We have 12 crystals that contain iron and want one with a net spin moment per atom of 2.073 μB, give or take 0.080 μB. Each candidate gets its own r2SCAN calculation in VASP. Before these calculations, PBE relaxes the crystal structures.

Each candidate's density of states near the Fermi level comes from earlier calculations and appears in the table below.

```
candidate           DOS within 0.2 eV of the Fermi level (states/eV per atom)
MnFe2Co (P4mm)                                                           0.89
Fe2Pd (Fmmm)                                                             0.83
Fe3OsB4 (Pm)                                                             0.53
FeNi3 (C2/m)                                                             1.00
Fe3Co2Pt (P4/mmm)                                                        0.48
TaFePb2Se6 (Fm-3m)                                                       0.43
Mn2Fe3 (Immm)                                                            0.91
Fe2Pd3 (I4/mmm)                                                          0.79
FePdB2 (Amm2)                                                            0.38
LuFeCoO4 (R3m)                                                           0.32
FeRuBi2O6 (C2/m)                                                         0.36
Fe2Ni (I4/mmm)                                                           0.70
```

Among crystals that contain iron, a higher density of states near the Fermi level mostly goes with a larger net spin moment per atom, according to earlier results. The search uses this to pick its next candidate.

1. The search starts with Mn2Fe3. Its net spin moment per atom is 2.860 μB.
2. Too high. We turn to Fe2Pd3, whose density of states near the Fermi level is lower at 0.79 states/eV per atom, and obtain 1.498 μB.
3. A straight line through the last two results puts the target at a density of states near the Fermi level of about 0.84 states/eV per atom. Of the remaining candidates, Fe2Pd comes nearest with 0.83 states/eV per atom, and it gives 2.092 μB.

The result meets the target of 2.073 μB, so this crystal is the answer.